Here we search for the biaxial strain in the (001) plane that gives Sc2AlN3 (Immm) a mean nearest-neighbour distance of 2.1347 Å, within 0.0008 Å, using r2SCAN in the unnamed code. Keep in mind that runs can be done at -0.5, 0, +0.5 and +1 % and nowhere in between.

Start with 0 %: the result is 2.1290 Å. The current value is too low. Since stretching a crystal usually moves its atoms apart, we choose +0.5 %, and the result is 2.1330 Å.

Closer, but not there yet, so the next run goes on to +1 %: 2.1372 Å. The target 2.1347 Å falls between the results of the neighbouring settings +0.5 % and +1 %. Both are outside the tolerance, so no setting succeeds. The nearest is +0.5 % with 2.1330 Å, and a line through both results crosses the target at roughly +0.70 %.